Target: a band gap of 1.3 eV for RbTlO (P4/nmm), within 0.1 eV, reached by adjusting the thickness of a film with (100) faces. Each run is a PBE calculation in CP2K 2026.2. The geometries used here come from an earlier relaxation with PBEsol. Only the settings 5.1, 7.6, 10.2 and 12.7 Å can be used for runs.

A first run at 12.7 Å gives 0.5 eV. An extreme setting was used first and produced a result below the target. Only one side of the range is left to search. 7.6 Å gave 0.8 eV.

Not far enough yet. Continuing in the same direction, the run at 5.1 Å gives 1.3 eV. This result lies within the tolerance, so no further runs are needed. Total: three runs.